For WSiGe (I4mm), the work function is to reach 4.387 eV, within 0.010 eV. The thickness of a film with (110) faces needed for this is found with PBE calculations in SIESTA. The crystal structures had been relaxed with PBEsol before these calculations. The calculations cover only the settings 4.6, 6.9, 9.2 and 11.5 Å.

The first setting is 9.2 Å. It gives 4.218 eV. This is too low. One run does not show which way to go. So a second run is made at 4.6 Å. It gives 4.388 eV. With this, the target is reached. Two runs were needed in total.